Using r2SCAN in the unnamed code, the effective electron mass is calculated for candidates from 9 crystals that contain calcium in turn until one lies within 0.020 mₑ of 0.436 mₑ. Earlier calculations provide the band gap of all candidates. They are collected in the table below.

| candidate | structure | band gap (eV) |
|---|---|---|
| Ca2Cl3F | Pmn2_1 | 5.32 |
| CaSO4 | F-43m | 5.72 |
| CaCu2Te2 | P-3m1 | 1.30 |
| BaCaSn2O6 | Amm2 | 1.96 |
| BaSrCa2Sb2O | I4mm | 1.00 |
| SrCaSn2O6 | Fm-3m | 2.40 |
| Ca3LiMgB3N6 | R-3m | 2.62 |
| KCaLuH6 | P-6m2 | 2.33 |
| BaCaSn2O6 | P4/mmm | 2.07 |

Among crystals that contain calcium, a larger band gap has mostly gone with a larger effective electron mass in earlier results. The choice of candidates follows this trend. KCaLuH6 is calculated first and gives 0.696 mₑ. Above target. Next is BaSrCa2Sb2O, chosen for its smaller band gap (1.00 eV), with the result 0.209 mₑ. Fitting a straight line to the last two points gives a target band gap near 1.62 eV. CaCu2Te2, with 1.30 eV, is the nearest candidate left and gives 0.424 mₑ. With this result the target of 0.436 mₑ is met, and the search stops after three runs.